## Search among crystals that contain iron for a specified density of states near the Fermi level

The aim was to find which of 11 crystals that contain iron has a density of states near the Fermi level of 0.468 states/eV per atom to within 0.030 states/eV per atom. Candidates were calculated one after another with VASP 6.6.1 at the r2SCAN+rVV10 level. The structures used here were obtained from a preceding relaxation with rev-vdW-DF2.

The table below summarizes the mean atomic mass of the candidates, which was known prior to the search.

```
candidate	mean atomic mass (u)
CrFeCl4 (Cm)	41.6
Fe2PCl (P4mm)	44.5
LiFeH4 (Cmmm)	11.1
FeAgH4 (Cmmm)	28.0
La2AlFeO6 (Pmmm)	45.7
FeTe (P4/nmm)	91.7
FeBN2 (P-6m2)	23.7
FeBr2 (P-3m1)	71.9
CdFeO2 (P4/mmm)	50.1
FeBN2 (P-3m1)	23.7
FeSe (wurtzite)	67.4
```

For crystals that contain iron, earlier results indicate that the density of states near the Fermi level is mostly higher when the mean atomic mass is higher. This relation was applied in selecting the candidates. The first candidate was FeBN2 (P-3m1), for which a density of states near the Fermi level of 0.385 states/eV per atom was obtained. This result is too low, so a crystal with a higher mean atomic mass was chosen next: FeAgH4, whose mean atomic mass is 28.0 u. It gave 0.466 states/eV per atom. With this value, the crystal sought was found, and no further candidates were examined.